At which pressure does Be (hcp) have a mean nearest-neighbour distance of 2.188 Å, within 0.002 Å? To find out, we run r2SCAN+D4 calculations in VASP at several settings. Here the available settings are 0, 1.5, 3, 4.5 and 6 GPa, and results exist for no others.

We begin at 4.5 GPa and obtain 2.185 Å.

As the value we have is too low, we use the fact that pressure usually brings the atoms closer together to decide where to go next. This points to 1.5 GPa, for which the calculation gives 2.201 Å.

The target now lies between the results at 1.5 GPa and 4.5 GPa, so the next run is at 3 GPa, between the two. It gives 2.193 Å.

Since no further setting lies between 3 GPa and 4.5 GPa, and neither of their results is within the tolerance of the target, no setting satisfies the condition. The closest is 4.5 GPa, which gives 2.185 Å. Linear interpolation between the two results suggests that 2.188 Å would be met at about 3.9 GPa.

For reference, all of these runs are collected in the following table in the order they were made.

| pressure (GPa) | mean nearest-neighbour distance (Å) |
|---|---|
| 4.5 | 2.185 |
| 1.5 | 2.201 |
| 3 | 2.193 |